The search covers 11 crystals that contain antimony. Target: a minimum direct gap of 2.29 eV, within 0.10 eV. Each run is one GLLB-SC calculation in GPAW 26.7.0 for one candidate. Before these calculations, the structures had been relaxed with r2SCAN.

For every candidate, we already know the mean atomic mass:

```json
[
  {"candidate": "BaMg2Sb2 (P-3m1)", "mean atomic mass (u)": 86},
  {"candidate": "B2SbP (P-4m2)", "mean atomic mass (u)": 44},
  {"candidate": "CaMg2Sb2 (P-3m1)", "mean atomic mass (u)": 66},
  {"candidate": "Sr2YSbO6 (Fm-3m)", "mean atomic mass (u)": 48},
  {"candidate": "InAlSb2 (R3m)", "mean atomic mass (u)": 96},
  {"candidate": "AlInSbP (Pmm2)", "mean atomic mass (u)": 74},
  {"candidate": "Ba2Sb2O5 (P2_1/c)", "mean atomic mass (u)": 66},
  {"candidate": "SrSbH (R3m)", "mean atomic mass (u)": 70},
  {"candidate": "TiNbSbO6 (P-1)", "mean atomic mass (u)": 40},
  {"candidate": "OsSb2 (Pnnm)", "mean atomic mass (u)": 145},
  {"candidate": "Al2Ga3Sb5 (Imm2)", "mean atomic mass (u)": 87}
]
```

In crystals that contain antimony, mean atomic mass and minimum direct gap mostly move in opposite directions: a higher mean atomic mass goes with a smaller minimum direct gap. Earlier results show this, and we use it here.

1. We calculate Ba2Sb2O5 first. It gives 3.22 eV.
2. Since the result is too high, we choose a crystal with a higher mean atomic mass. This is Al2Ga3Sb5, at 87 u. Its result is 1.06 eV.
3. A straight line through the last two results puts the target at a mean atomic mass of about 75 u. Of the remaining candidates, AlInSbP comes nearest (74 u). It gives 0.77 eV.
4. The result for AlInSbP moved away from the target. This goes against the rule of thumb. So mean atomic mass is not all that counts. The search goes on. Since the result is too low, we choose a crystal with a lower mean atomic mass. This is SrSbH, at 70 u. Its result is 2.23 eV.

So this is the crystal we were looking for.